### Searching crystals that contain magnesium for a wanted band gap

Here the candidates are 12 crystals that contain magnesium, and the target is a band gap of 0.850 eV within 0.200 eV. We compute it with PBE in FLEUR MaX-R8.1 for one crystal at a time. Each crystal structure was first relaxed with PBEsol, and the calculations started from these geometries.

The following table gives the known mean atomic mass of each candidate.

| candidate | structure | mean atomic mass (u) |
|---|---|---|
| Mg6TeSeO12 | R-3 | 27 |
| MgMn3Cd2Te6 | P4/mmm | 98 |
| Mg4TeSeS2 | Imma | 46 |
| MgGa2O4 | spinel | 33 |
| Mg3PbS4 | Pm-3m | 51 |
| NaMgF3 | cubic perovskite | 21 |
| MgZrInRu | F-43m | 83 |
| Mg3Te2Se | Imm2 | 68 |
| MgZnO2 | P4/mmm | 30 |
| Ca3MgF8 | Pm-3m | 25 |
| MgSc2S4 | spinel | 35 |
| MgGa6Fe6 | P6/mmm | 60 |

For crystals that contain magnesium, earlier results suggest a simple rule: a higher mean atomic mass usually means a smaller band gap. We let this rule steer the search.

1. Starting with MgGa6Fe6, we find a band gap of 0.000 eV.
2. With the value too low, the next choice is Mg4TeSeS2, which has a lower mean atomic mass of 46 u and gives 0.794 eV.

The search ends here, since this is the crystal we wanted.